## Search over biaxial strain in the (010) plane for a target minimum direct gap of ZnSiO3 (C2/m)

This section finds the biaxial strain in the (010) plane giving ZnSiO3 (C2/m) a minimum direct gap of 2.862 eV, within 0.020 eV, using PBE calculations in Quantum ESPRESSO. Calculations are available only at -2.4, -1.6, -0.8 and 0 %.

The first run, at 0 %, gives 2.731 eV. Result of the first run, at an extreme setting: too low. Settings on one side are therefore excluded, and -1.6 % is run next. It gives 3.001 eV.

From the last two points, a straight line predicts the target at about -0.78 %. Running at -0.8 %, the nearest available value, gives 2.869 eV. This value meets the target within the tolerance, and the search is finished after three runs.

The runs described above are listed below in the order in which they were made.

```
strain (%)  minimum direct gap (eV)
0                             2.731
-1.6                          3.001
-0.8                          2.869
```